Which pressure gives RbF (rock salt) a lattice parameter a of 5.5762 Å, within 0.0100 Å? We answer this with PBEsol calculations in Quantum ESPRESSO 7.5. Here the calculation accepts only a few settings, namely 0, 1, 2 and 3 GPa.

At 0 GPa, our first run yields 5.6094 Å.
So far the result is too high. We know that pressure usually shortens the lattice parameters. This points us to 1 GPa, and the run there gives 5.5466 Å.
The target, 5.5762 Å, lies between the results for 0 GPa and 1 GPa, but neither is within the tolerance. The closest is 1 GPa, with 5.5466 Å. A straight line between the two results reaches the target at about 0.5 GPa.